This section searches 12 crystals that contain manganese for one whose formation energy equals -1.33 eV/atom, allowing a deviation of 0.10 eV/atom. Each candidate is calculated separately in Quantum ESPRESSO with PBE. For all candidates, the mean atomic mass is known in advance and is given below.

| candidate | structure | mean atomic mass (u) |
|---|---|---|
| CsMn2B2 | I4/mmm | 53 |
| MnNiAs | half-Heusler | 63 |
| Mn2SbAsO6 | R3m | 40 |
| MnCoNi6 | P4/mmm | 58 |
| YScMn2O6 | P-3m1 | 34 |
| Mn2CuAuAs2 | P-4m2 | 87 |
| Mn2SO | R-3m | 39 |
| ZrMn2 | cubic Laves | 67 |
| MnIr3N | Pm-3m | 129 |
| La2MnFeO6 | P4/mmm | 48 |
| MnMoN | P2/c | 55 |
| MnFeNi9Pt | P3m1 | 70 |

For crystals that contain manganese, previous results suggest that the mean atomic mass and the formation energy tend to rise together: those with a higher mean atomic mass mostly have a higher formation energy. This serves as a guide in the present search.

For CsMn2B2, the first crystal considered, the formation energy comes out as 0.18 eV/atom. The result is above the target, which points to a crystal with a lower mean atomic mass. For YScMn2O6, with a mean atomic mass of 34 u, the value obtained is -2.61 eV/atom. A linear estimate from the last two results puts the target near a mean atomic mass of 43 u. The closest remaining candidate is Mn2SbAsO6 (40 u), which yields -1.36 eV/atom. The deviation from the target lies within the tolerance. This crystal is accordingly the one sought, found after three runs.